For Tl2O (single layer) I look for the biaxial strain in its plane that brings the ionisation energy to 4.54 eV, give or take 0.01 eV, using PBE+SOC in SIESTA. I can only run the calculations at -3, -1.5, 0, +1.5 and +3 %.

I start at +3 %, which gives 4.49 eV.
My first run was at one end of the range of settings, and its value came out too low. That leaves only settings on one side, so I ran +1.5 % next. It gives 4.54 eV.
This is close enough to 4.54 eV, and the search ends.